# ScGa2InO6 (R3): finding the biaxial strain in the (0001) plane that gives the wanted density

This report tracks a search: we vary the biaxial strain in the (0001) plane for ScGa2InO6 (R3) until its density reaches 5.75 g/cm³ within 0.01 g/cm³, calculating with SevenNet-l3i5 in SevenNet. At present the workflow accepts just the settings 0, +0.8, +1.6 and +2.4 %.

At 0 %, the first calculation yields 5.80 g/cm³. The current value is too high, and stretching a crystal usually lowers its density. The next run therefore uses +1.6 % and returns 5.70 g/cm³.

Drawing a straight line through the last two results, we expect the target at about +0.80 %. The closest setting we can use is +0.8 %, which gives 5.75 g/cm³. This is within the tolerance, so the search ends.

The following table collects every run from the steps above in the order we carried them out.

```
strain (%)  density (g/cm³)
0                      5.80
1.6                    5.70
0.8                    5.75
```